Crystals that contain yttrium: which one has the wanted mean nearest-neighbour distance

This search covers 12 crystals that contain yttrium. The goal is a mean nearest-neighbour distance of 1.9302 Å, within 0.0400 Å. Each candidate is calculated in turn with PBEsol in GPAW. The table below gives the known mean atomic mass of every candidate.

```
candidate    structure  mean atomic mass (u)
YTe          rock salt                108.25
YCuTeO            P3m1                 74.01
CeYO3             P3m1                 55.40
Cs2NaYCl6        Fm-3m                 59.04
YZn          rock salt                 77.14
BaY2MnO5          Immm                 50.01
YSe        zinc blende                 83.94
Y6ZnInC2        P4/mmm                 73.77
Y2HfGeO7            Cm                 49.18
YCuS2             R-3m                 54.14
YAl7N8          P4/mmm                 24.36
YAlO3             Imma                 32.78
```

Among crystals that contain yttrium, a higher mean atomic mass usually goes with a larger mean nearest-neighbour distance. The search uses this to pick the next candidate.

The first candidate is YCuS2. Its mean nearest-neighbour distance comes out as 2.2637 Å. The last result is too high. A lower mean atomic mass should help, so YAlO3 (32.78 u) is calculated. It gives 1.9579 Å. The result is within the tolerance of the target. This crystal is the answer, found after two runs.